This search asks which biaxial strain in its plane gives PtO2 (single layer) a maximum zone-centre phonon frequency without LO shift of 549.52 cm⁻¹, to within 2.00 cm⁻¹. Each step is a PW91 calculation in SIESTA 5.4.2. We can compute the crystal only at -1.6, -0.8, 0, +0.8 and +1.6 %.

The first run, at 0 %, gives 567.70 cm⁻¹.

That is too high, and one run does not show which way to go, so we try -1.6 %. It gives 581.99 cm⁻¹.

A linear estimate from the last two results points to about +2.04 %. We run the closest setting, +1.6 %, and get 549.72 cm⁻¹.

That is within the tolerance, so the search stops here.